Target: an electron affinity of 3.034 eV, within 0.100 eV, among 16 films that contain tellurium. Candidates are calculated one at a time with HSE06 in VASP. The calculations use structures relaxed earlier with PBEsol. The band gap of each candidate is known from earlier calculations:

```
candidate          crystal structure                     film  band gap (eV)
Mg3Te2S(11-20)                 P-3m1                    4.0 Å            2.4
Pb2TeSe(11-20)                  R-3m                    4.4 Å            1.9
KNaLi2Te2(110)                  Pmma                    4.6 Å            2.8
CdTe(110)                zinc blende                   13.9 Å            2.1
GaCuTe2(110)                   I-42d                    6.4 Å            0.9
CdHg2Te2Se(010)                    –  14 Å, Se at the surface            1.0
ZnTe(110)                zinc blende                   12.9 Å            2.6
InTe(010)                       C2/m                    8.9 Å            1.1
InCuTe2(110)                   I-42d                    4.4 Å            1.7
ZnCd2Te3(11-20)                 P3m1                    6.7 Å            2.3
Ge3SnTe4(010)                     Cm                    6.3 Å            0.7
BaSrTe2(110)                       –   9 Å, Ba at the surface            2.3
Pb2TeS(11-20)                   R-3m                    8.7 Å            1.6
CaMgTe2(11-20)                  P3m1                   11.8 Å            3.2
Ge4SnTe2S3(11-20)                R3m                    8.1 Å            1.2
YAgTe2(100)                  P-42_1m                   10.4 Å            1.2
```

Guide for the choice: in earlier results on films that contain tellurium, those with a larger band gap mostly had a smaller electron affinity.

First candidate: Mg3Te2S(11-20). Its electron affinity is 3.148 eV.

A candidate with a larger band gap should bring the value down. The next one is ZnTe(110), whose band gap is 2.6 eV, and it gives 3.023 eV.

This crystal satisfies the search for 3.034 eV. Total: two runs.